Matching a set volume per atom within a group of crystals of three elements

Calculations with PBE+D3 in CP2K search 13 crystals of three elements for a volume per atom of 18.5 Å³, within 0.8 Å³. One candidate is calculated at a time. The table below gives the known mean atomic mass of every candidate.

```
candidate  structure  mean atomic mass (u)
H4NF          P6_3mc                   6.2
GaAlSb2         P3m1                  85.1
BaSeS             Cc                  82.8
CdZnS2          P3m1                  60.5
Li3ClO         Pm-3m                  14.5
AlBAs2           R3m                  46.9
GaInS2        P6_3mc                  62.2
Sr3PbF8         C2/m                  51.8
AlInP2        Pmc2_1                  50.9
CuAg5Sn2          Pm                 105.0
Bi3Te2S        P-3m1                 152.4
In2AuSb3        Imm2                 132.0
In3As2P         P3m1                  87.5
```

The search was guided by earlier results for crystals of three elements. In these, the volume per atom is mostly larger where the mean atomic mass is higher.

Bi3Te2S is calculated first. Its volume per atom comes out as 32.3 Å³. This is too high. A crystal with a lower mean atomic mass is next. This is BaSeS, with a mean atomic mass of 82.8 u. It gives 31.3 Å³. The value is too high. The search moves to a lower mean atomic mass. Li3ClO, with 14.5 u, gives 11.3 Å³. The last two results define a straight line. It reaches the target near a mean atomic mass of 39.1 u. AlBAs2, with 46.9 u, is closest. It yields 18.5 Å³. This crystal is the one sought. The search needed four runs in total.